To establish the pressure at which the volume per atom of CsI (CsCl type) equaled 40.2 Å³ to within 0.6 Å³, a series of r2SCAN calculations was run in VASP 6.6.1. Only the settings 0, 2, 4 and 8 GPa were available for the calculations.

At 0 GPa, the initial run resulted in 49.1 Å³. The next step followed from the fact that pressure lowers the volume per atom. Given that the value so far was too high, 2 GPa was evaluated and produced 43.6 Å³.

A straight line through the last two runs reached the target at about 3.2 GPa. The nearest available setting, 4 GPa, gave 40.3 Å³. This value fell within the tolerance, so the search was concluded after three runs.